The aim was a minimum direct gap of 1.18 eV for ZrHfS4 (single layer), to within 0.03 eV, by adjusting the biaxial strain in its plane. The calculations used r2SCAN in GPAW. It should be said that the calculations are restricted to -3, -1.5, 0, +1.5 and +3 %.

At +3 %, the calculation gives 1.89 eV. An extreme setting was used first, and the value it produced is too high. The remaining options are all on one side, so the next run is at +1.5 %, with the result 1.75 eV. Linearly, the target would be reached at about −4.6 %. The nearest setting available is −3 %, and it yields 1.19 eV. This agrees with 1.18 eV within the tolerance, so no further runs are needed.

For completeness, the runs are listed here in the order in which they were done.

```
strain (%)  minimum direct gap (eV)
3                              1.89
1.5                            1.75
−3                             1.19
```